The question is at which biaxial strain in the (0001) plane the volume per atom of TiAsCl (P3m1) reaches 20.72 Å³, within 0.03 Å³. I answered it with PBE+D3(BJ) calculations in VASP. We can only run the calculations at -1, -0.5, 0, +0.5 and +1 %.

At 0 %, the first run gives 20.40 Å³. The value so far is too low. Since stretching a crystal usually gives it more volume, the next run was +1 %, which gave 20.72 Å³. This lies within the tolerance of the target, which ends the search.